For Co2PtSnO4 (C2/m), we look for the biaxial strain in the (001) plane giving a mean nearest-neighbour distance of 1.949 Å, accepting results within 0.001 Å. The calculations use PET-OMAD-S in UPET. The permitted settings are fixed at -0.8, 0, +0.8 and +1.6 %, and no other values can be requested.

A first calculation at 0 % returns 1.945 Å.
At this point the result is too low. It is known that stretching a crystal usually moves its atoms apart, so the search moves to +1.6 %, obtaining 1.952 Å.
Drawing a straight line through the two most recent points suggests about +0.91 %. The closest setting that can be used is +0.8 %, yielding 1.948 Å.
This lies within the tolerance, so the search ends.